We calculate the formation energy of 10 crystals that contain magnesium with PBEsol in VASP 6.6.1, one candidate at a time, until one comes within 0.0900 eV/atom of −2.9784 eV/atom. From earlier calculations, the volume per atom of every candidate is already known:

| candidate | structure | volume per atom (Å³) |
|---|---|---|
| Mg3Cd3TeS5 | P3m1 | 25.0 |
| Mg4TiSiO8 | F-43m | 10.0 |
| MgCdPt4 | P-6 | 15.6 |
| MgZn6HgS8 | P3m1 | 20.3 |
| Mg2TeSe | I-42d | 29.5 |
| MgCoO2 | Pmc2_1 | 11.6 |
| LiMg2Pt | Heusler | 16.1 |
| MgZnCd2F8 | Immm | 13.3 |
| Mg4N | Pm-3m | 16.8 |
| Rb2Mg5Sn3 | I4/mmm | 29.5 |

Among crystals that contain magnesium, a larger volume per atom has mostly gone with a higher formation energy in earlier results, and the search uses this to choose candidates.

Our first calculation is for Mg2TeSe, with a result of −1.0098 eV/atom.

We need to come down, so we try MgCdPt4, whose volume per atom of 15.6 Å³ is smaller. The calculation gives −0.3960 eV/atom.

For MgCdPt4, the value went the wrong way despite the rule of thumb. The volume per atom does not tell the whole story. We need to come down, so we try Mg4TiSiO8, whose volume per atom of 10.0 Å³ is smaller. The calculation gives −2.9280 eV/atom.

The result lies within the tolerance, which makes this crystal the answer.